## Finding a crystal with the wanted lattice parameter c among crystals of space group Pmmm that contain arsenic

Among 10 crystals of space group Pmmm that contain arsenic, I wanted one with a lattice parameter c of 7.3625 Å, to within 0.0300 Å. The lattice parameter c was calculated with PBE in GPAW 26.7.0 for one candidate at a time. I had the mean atomic mass for every candidate beforehand. Here it is:

\begin{tabular}{lr}
\hline
candidate & mean atomic mass (u) \\
\hline
CaAlAgAs2 & 65 \\
AlCuSnAs2 & 72 \\
Ta3As5 & 115 \\
MgAlCuAs2 & 53 \\
CaAlCuAs2 & 56 \\
AlCuPbAs2 & 90 \\
ZnAlCuAs2 & 61 \\
CaLiAlAs2 & 45 \\
NaCaAlAs2 & 48 \\
AlCuGeAs2 & 63 \\
\hline
\end{tabular}

I chose the next candidate using a trend from earlier results for crystals of space group Pmmm that contain arsenic: where the mean atomic mass is higher, the lattice parameter c is mostly larger as well.

I began with ZnAlCuAs2 and got 7.0785 Å. To bring the value up I chose AlCuSnAs2, with a higher mean atomic mass (72 u). It gives 7.3537 Å. That matches the target of 7.3625 Å within the tolerance, so this crystal is the one, found after two runs.